## Looking through crystals that contain osmium for a given volume per atom

The question is which of 10 crystals that contain osmium has a volume per atom of 11.753 Å³, within 0.200 Å³. I calculated the volume per atom for one candidate at a time, with PBEsol in Quantum ESPRESSO.

For all candidates, the mean atomic mass is known beforehand:

```
candidate          mean atomic mass (u)
Na2TaOsO6 (R-3)                    51.3
Ru3OsGeSn3 (P1)                   115.3
OsRe2B2 (P4/mbm)                  116.9
Ni2OsSi (Heusler)                  83.9
Na2VOsO6 (R-3)                     38.3
Al2NiOs (P4/mmm)                   75.7
RbOs2S6 (Fd-3m)                    73.1
Ca2OsH6 (Fm-3m)                    30.7
ZrOs2 (P6_3/mmc)                  157.2
OsTcO6 (P4/mmm)                    47.9
```

For crystals that contain osmium, earlier results link the two properties. Those with a higher mean atomic mass mostly have a larger volume per atom. I picked candidates on that basis.

I started with RbOs2S6, which gives 23.431 Å³. The value is too high. Next came Ca2OsH6, with a lower mean atomic mass of 30.7 u. That gives 10.148 Å³. The linear estimate from the last two results points to a mean atomic mass near 35.8 u. The closest remaining candidate is Na2VOsO6, with 38.3 u. Its result is 10.608 Å³. A straight line through the last two points suggests a mean atomic mass of about 57.2 u. So I took Na2TaOsO6, at 51.3 u, the closest remaining match. That gives 11.573 Å³. This is the one. The search among the crystals stops here.